Target: a band gap of 3.71 eV, within 0.20 eV, among 11 crystals that contain gallium. Each candidate is calculated with revPBE in GPAW, one after the other. The crystal structures were relaxed beforehand with a different method, PBEsol.

The known mean atomic mass of the candidates is as follows.

| candidate | mean atomic mass (u) |
|---|---|
| MgSc2Ga2 (P4/mbm) | 50.73 |
| ScAl2GaO6 (Cm) | 26.46 |
| V2AlGaSe8 (C2) | 69.20 |
| GaBSb2 (P3m1) | 81.01 |
| AlGaIn6N8 (P3m1) | 56.11 |
| ScGaN2O8 (P-4) | 22.56 |
| GaAlN2 (R-3m) | 31.18 |
| LuScGa2O6 (P-3m1) | 45.54 |
| AlGaIn2S6 (Cm) | 51.87 |
| GaFeAs2O6 (R3) | 37.14 |
| GaFeP2O6 (R3m) | 28.35 |

Among crystals that contain gallium, a higher mean atomic mass mostly goes with a smaller band gap, according to earlier results. This guides the choice of candidates.

The first run, for GaFeAs2O6, yields a band gap of 0.63 eV. The result is too low, so the next candidate has a lower mean atomic mass: ScGaN2O8, with 22.56 u. It gives 3.80 eV. This crystal meets the target of 3.71 eV, found after two runs.